**Looking through crystals that contain titanium for the right minimum direct gap**

Which of 10 crystals that contain titanium has a minimum direct gap of 0.4 eV, to within 0.1 eV? We calculate the minimum direct gap for one candidate at a time, using PBEsol in VASP. Here is the mean nearest-neighbour distance of each candidate, as found in earlier calculations.

| candidate | structure | mean nearest-neighbour distance (Å) |
|---|---|---|
| Li2TiO3 | Immm | 1.972 |
| Ca3TiO5 | I4/mcm | 2.061 |
| Ti2GaCuS6 | R3 | 2.359 |
| SrTi2SnO6 | P4mm | 2.013 |
| Ca2TiSnO6 | P4mm | 2.033 |
| CaTiO3 | Amm2 | 1.967 |
| Sr2CaTi3O9 | P4/mmm | 2.093 |
| Ti2SnPb3O9 | Cmmm | 2.091 |
| PbTiO3 | P2_1/m | 1.917 |
| Sr3HfTiO7 | I4mm | 2.123 |

Earlier results for crystals that contain titanium show that those with a larger mean nearest-neighbour distance mostly have a smaller minimum direct gap. We use this to guide our choice.

1. The search starts with Ti2SnPb3O9, for which we obtain 2.4 eV.
2. The result is above the target, so the next candidate should have a larger mean nearest-neighbour distance. We choose Ti2GaCuS6, with 2.359 Å, and get 0.4 eV.

This is within the tolerance, so this crystal is the one we were looking for.